### Matching a set Young's modulus within crystals of space group P-6m2

The search covers 12 crystals of space group P-6m2 and seeks a Young's modulus of 102.7 GPa, within 20.0 GPa, using PBEsol in VASP 6.6.1 for one candidate after another. Earlier calculations provide the mean nearest-neighbour distance of every candidate. The table shows these values.

| candidate | mean nearest-neighbour distance (Å) |
|---|---|
| Lu2GaInO6 | 2.0443 |
| LaScIn2O6 | 2.1678 |
| CsZnSb | 3.0636 |
| Sc5GaN6 | 2.1114 |
| Co2CuAg | 2.5213 |
| TiV2CN2 | 2.0816 |
| InPd2Sb | 2.7184 |
| RhRu3 | 2.6222 |
| Mg3ZnSe4 | 2.5584 |
| NiCu3 | 2.4909 |
| Al3Pt | 2.6532 |
| BaSrO2 | 2.6132 |

For crystals of space group P-6m2, earlier results link a larger mean nearest-neighbour distance to a lower Young's modulus in most cases. The choice of the next candidate follows this trend. The first result, for CsZnSb, is 43.0 GPa. That is too low, so the next candidate has a smaller mean nearest-neighbour distance: Al3Pt, with a mean nearest-neighbour distance of 2.6532 Å. It gives 83.1 GPa. This crystal meets the target of 102.7 GPa, so no further candidate follows.